### Finding the strain along [11-20] under uniaxial stress that gives Cu5AgCl6 (P3m1) a chosen transverse strain

Which strain along [11-20] under uniaxial stress gives Cu5AgCl6 (P3m1) a transverse strain of −0.311 %? A deviation of up to 0.060 % is accepted. The transverse strain is calculated with PET-OMat-S+D3(BJ) in UPET 0.3.1. The available settings are -1.5, -0.75, +0.75 and +1.5 %. No others can be computed.

The first run, at +1.5 %, gives −0.605 %.

Current value: too low. Because a crystal that is stretched in one direction usually shrinks across it, we move to −0.75 %. Result: 0.336 %.

A straight line through the last two results points to +0.80 %. The nearest setting we can use is +0.75 %. It gives −0.282 %.

That is within the tolerance, so no further run is needed. Total: three runs.